For C (single layer), the maximum zone-centre phonon frequency without LO shift should reach 1447.6 cm⁻¹, within 10.0 cm⁻¹. The task is to find the biaxial strain in its plane at which this happens. Each run is a GFN1-xTB calculation in tblite 0.8.0. Runs are possible only at the following settings: 0, +0.8, +1.6 and +3.2 %.

The search begins at 0 %. Here the result is 1503.8 cm⁻¹.

A value above the target at the end of the range leaves only one direction open. The run with +0.8 % comes next and gives 1453.7 cm⁻¹.

This value is close enough to 1447.6 cm⁻¹. No further runs are needed.